Calculations with r2SCAN in VASP are used to find, among 12 crystals that contain arsenic, a crystal with an effective hole mass of 0.09 mₑ, within 0.01 mₑ. The candidates are treated one at a time.

The minimum direct gap of each candidate is known from earlier calculations and is listed in the following table.

| candidate | structure | minimum direct gap (eV) |
|---|---|---|
| Al3Ga3AsP5 | P3m1 | 1.84 |
| Al3Ga3SbAs5 | Cm | 0.92 |
| Ba2Ca2BiAsS | I4mm | 0.80 |
| Ga3InAs4 | P-43m | 0.54 |
| Al3Ga3Sb2As3P | Cm | 1.48 |
| Na3AsSe3 | R3c | 2.18 |
| Al6As5P | Pm | 1.78 |
| Ca2Mg4Bi3As | P3m1 | 1.03 |
| Al2In2Sb3As | Pmm2 | 0.73 |
| AlInAsP | Pm | 1.48 |
| SrZn2AsP | P4mm | 0.63 |
| Al4CdAs4Te | R3m | 1.25 |

Among crystals that contain arsenic, a larger minimum direct gap has generally been found to accompany a larger effective hole mass in earlier results. The selection of candidates is guided accordingly. Starting with SrZn2AsP, the calculated effective hole mass is 0.37 mₑ. Since the result exceeds the target, the next candidate is chosen with a smaller minimum direct gap. This is Ga3InAs4, with a minimum direct gap of 0.54 eV, and its calculation yields 0.09 mₑ. With this result, the crystal sought has been found, the target of 0.09 mₑ having been met after two runs.